# Determination of the strain along [110] under uniaxial stress that yields a prescribed volume per atom in AlAs (zinc blende)

For AlAs (zinc blende), the strain along [110] under uniaxial stress giving a volume per atom of 23.040 Å³ within 0.040 Å³ is searched for, using optB88-vdW as implemented in VASP. The settings considered here are restricted to -3, -1.5, 0, +1.5 and +3 %.

The first run, at 0 %, yields 23.447 Å³. It is known that stretching a crystal usually gives it more volume. With the current value too high, the calculation was therefore repeated at −1.5 %, which yielded 23.261 Å³.

A linear estimate from the last two runs places the target near −3.3 %. The closest setting available is −3 %, and it yields 23.066 Å³. The result is therefore sufficiently close to the target of 23.040 Å³, and no further runs were needed.